Which of 11 crystals that contain aluminium has a mean nearest-neighbour distance of 2.0438 Å, within 0.0300 Å? The search answers this by calculating one candidate at a time with TPSS in VASP 6.6.1.

The table below lists the known mean atomic mass of each candidate.

```
candidate         mean atomic mass (u)
GaAlAs2 (P-4m2)                  61.64
GaAlN2 (Pmn2_1)                  31.18
Al2InBAs4 (P3m1)                 59.91
TiAl (Pmma)                      37.42
AlBAs2 (R3m)                     46.91
TiAlN2 (P4/nmm)                  25.72
Nb6AlIn (Pm-3)                   87.40
GaAlP2 (R3m)                     39.66
AlB3N4 (P-43m)                   14.43
InAlN2 (P3m1)                    42.45
AlN (rock salt)                  20.49
```

For crystals that contain aluminium, earlier results link mean atomic mass and mean nearest-neighbour distance. A higher value of one mostly comes with a higher value of the other. The choice of candidates follows this.

A first calculation for AlB3N4 yields a mean nearest-neighbour distance of 1.6450 Å. The result is too low. So the search turns to a higher mean atomic mass. The choice is GaAlP2, at 39.66 u. Its result is 2.3748 Å. A linear estimate gives about 28.22 u for the mean atomic mass. Among the remaining crystals, TiAlN2 at 25.72 u is nearest. It gives 2.0322 Å. The tolerance is met. The search ends after three runs.